Locating a crystal with a specified density among crystals that contain rubidium

To find a crystal among 14 crystals that contain rubidium with a density of 3.139 g/cm³, within 0.090 g/cm³, the candidates were calculated one by one with PET-OMat-S, using UPET. The mean atomic mass of each candidate was already known and is listed in the following table.

| candidate | structure | mean atomic mass (u) |
|---|---|---|
| RbKLa2S4 | C2/m | 66 |
| Rb2WI6 | Fm-3m | 124 |
| RbKLu2S4 | C2/m | 75 |
| RbNaICl | P4mm | 68 |
| Rb2Se | antifluorite | 83 |
| RbCdBr3 | cubic perovskite | 88 |
| CsRb3Ga4S8 | C2 | 58 |
| Rb2SnBr3Cl3 | Fmm2 | 71 |
| RbLaSn2S6 | P4/mmm | 65 |
| RbAuC2N2 | R-3 | 56 |
| Rb2InAuI6 | P4/mmm | 124 |
| Rb2LiVS4 | Fddd | 45 |
| Rb3TaSe4 | I-42m | 94 |
| RbNa | CsCl type | 54 |

Earlier results for crystals that contain rubidium showed that those with a higher mean atomic mass mostly had a higher density, and this guided the choice of candidates. The search began with RbKLu2S4, which gave 4.848 g/cm³. The value exceeded the target, and RbNa, whose mean atomic mass of 54 u was lower, was calculated next. It gave 1.458 g/cm³. Based on a linear estimate from the last two results, the target corresponded to a mean atomic mass of about 64 u. Next came RbLaSn2S6, the nearest remaining candidate (65 u), which gave 4.234 g/cm³. A linear estimate from the last two results put the target near a mean atomic mass of 61 u. The closest remaining candidate was CsRb3Ga4S8 (58 u), which gave 3.080 g/cm³. With 3.080 g/cm³, CsRb3Ga4S8 met the target, and the search ended after four runs.